**Searching crystals that contain oxygen for a wanted band gap**

The question was which of these 10 crystals that contain oxygen has a band gap of 2.99 eV, give or take 0.10 eV. I ran the candidates one by one with HSE06@PBE in GPAW. The structures were relaxed first, with r2SCAN+D3(BJ). These calculations used them as they were.

The table lists the mean atomic mass of each candidate. These values were known beforehand.

| candidate | structure | mean atomic mass (u) |
|---|---|---|
| MgH2O2 | P-3m1 | 11.66 |
| BiBrO | P4/nmm | 101.63 |
| PtO2 | CdI2 type | 75.69 |
| NbCl3O | P4_2/mnm | 43.05 |
| Hg2TeO3 | Pma2 | 96.13 |
| BiIO | P4/nmm | 117.29 |
| Hg2SO4 | P2/c | 71.03 |
| Li2TeO3 | Cmm2 | 31.58 |
| P2O3 | Fd-3m | 21.99 |
| MgSnO2 | P4mm | 43.75 |

Earlier results help here. For crystals that contain oxygen, those with a higher mean atomic mass mostly show a smaller band gap. So the mean atomic mass guides the search. The first run was for P2O3. It gave a band gap of 5.45 eV. That is too high, so I picked a crystal with a higher mean atomic mass: Hg2TeO3, at 96.13 u. It gave 2.81 eV. The result was below the target. So I went to a lower mean atomic mass and chose PtO2 (75.69 u). That gave 2.82 eV. Too low. Next was Hg2SO4, with a lower mean atomic mass of 71.03 u. The result was 3.01 eV. That matches 2.99 eV within the tolerance. This is the one. It took four runs.